The aim was to find which of 10 crystals of the Cu3Au type that contain silver had an elastic constant C12 of 86.9 GPa, within 5.0 GPa. The elastic constant C12 was calculated with PBEsol in VASP for one candidate at a time.

Previously calculated values of the formation energy for the candidates were as follows.

| candidate | formation energy (eV/atom) |
|---|---|
| Cu3Ag | 0.07 |
| TaAg3 | 0.63 |
| ZnAg3 | -0.04 |
| MgAg3 | -0.17 |
| AgPt3 | 0.03 |
| Fe3Ag | 0.35 |
| Ag3Au | -0.05 |
| AgRu3 | 0.62 |
| Ag3Sb | 0.01 |
| Ag3Pt | 0.01 |

Among crystals of the Cu3Au type that contain silver, a higher formation energy had been found mostly to go with a higher elastic constant C12 in earlier results. The search made use of this trend. The search began with AgRu3, which gave an elastic constant C12 of 203.1 GPa. To lower the result, a candidate with a lower formation energy was selected, namely MgAg3 (-0.17 eV/atom). It gave 83.7 GPa. This crystal satisfied the requirement of 86.9 GPa, and the search closed after two runs.